## Search over pressure for a given lattice parameter c in Mg2CdFeO4 (P4/mmm)

PBEsol calculations in the unnamed plane-wave code are used to find at which pressure the lattice parameter c of Mg2CdFeO4 (P4/mmm) equals 5.752 Å, within 0.010 Å. The accessible settings are limited to 0, 2.5, 5, 7.5 and 10 GPa, and no intermediate values can be run.

At 0 GPa, the first run gives 5.846 Å.

It is known that pressure usually shortens the lattice parameters. With the current value too high, the search moves to 2.5 GPa, and the run returns 5.776 Å.

This moved toward the target without reaching it, so 5 GPa is tried next and gives 5.713 Å.

The search ends without a match. Settings 2.5 GPa and 5 GPa are neighbours, and their results bracket the target of 5.752 Å, yet both fall outside the tolerance. Of the two, 2.5 GPa comes closest at 5.776 Å. Linear interpolation places the target at about 3.5 GPa.